Target: an ionisation energy of 4.647 eV for AlGaIn2Sb4 (R3m), within 0.010 eV, set by thickness of a film with (11-20) faces. Runs use PBE in VASP 6.6.1. Runs can be performed at 4.6, 6.8, 9.1 and 11.4 Å and at no other setting.

The first run, at 11.4 Å, gives 4.604 eV.

The first run sat at one end of the settings and fell short of the target. Only one side is left to search, so 9.1 Å comes next, with 4.645 eV. This meets the target within the tolerance, and no further runs are needed.